Finding the pressure that gives Ta (bcc) a wanted Fermi velocity

At which pressure does the Fermi velocity of Ta (bcc) reach 6.522 ×10⁵ m/s, within 0.030 ×10⁵ m/s? We answer this with PBEsol calculations in VASP 6.6.1. Only the settings 0, 4, 8, 12 and 16 GPa are available for runs.

The search begins at 8 GPa, which gives 6.398 ×10⁵ m/s. This is below the target, but one point does not give a direction. A second run at 0 GPa gives 6.128 ×10⁵ m/s. From the last two runs, a linear estimate puts the target at about 11.7 GPa. At 12 GPa, the nearest available setting, the result is 6.524 ×10⁵ m/s. This is within the tolerance, so the search stops here.